Locating a target band gap within crystals that contain magnesium

Using GPAW and HSE06@PBE, the band gap is calculated for candidates from a set of 10 crystals that contain magnesium, one at a time, until a value within 0.10 eV of 1.43 eV is found. Atomic positions and cell parameters were taken from a preceding r2SCAN relaxation.

Each candidate is listed with its mean atomic mass, which does not need to be calculated.

```
candidate	structure	mean atomic mass (u)
MgZn2CdS4	Amm2	49.46
CaMg2Sb2	P-3m1	66.44
MgZrAl2O6	P4/mmm	26.55
CaMg5W2O12	P-1	36.06
Mg2ZnCd5O8	Cm	50.25
MgSiO3	Cm	20.08
MgS	zinc blende	28.18
Mg5ZnTeSe3S2	Pm	51.29
MgO	zinc blende	20.15
MgSiN2	I-42d	20.10
```

In earlier results for crystals that contain magnesium, crystals with a higher mean atomic mass mostly had a smaller band gap, and this is used to direct the search.

For MgO, the first crystal calculated, the band gap comes out as 5.26 eV.

Above target. Selecting a higher mean atomic mass: CaMg2Sb2, mean atomic mass 66.44 u, result 1.46 eV.

This crystal meets the criterion, which concludes the search.